Finding the strain along [111] under uniaxial stress that sets the volume per atom of LaAlO3 (cubic perovskite)

The target is a volume per atom of 10.42 Å³ for LaAlO3 (cubic perovskite), with a tolerance of 0.02 Å³. The strain along [111] under uniaxial stress is varied, and each setting is calculated with LDA in Quantum ESPRESSO. Only the values -3, -1.5, 0, +1.5 and +3 % can be sampled in the calculations.

The search begins at +3 %, which gives 10.69 Å³.

The value is too high at this point. We moved to +1.5 %, since stretching a crystal usually gives it more volume. The new value is 10.60 Å³.

A straight line through the last two runs reaches the target at about -1.5 %. The nearest available setting is -1.5 %, which gives 10.41 Å³.

This is within the tolerance of the target. The search ends here.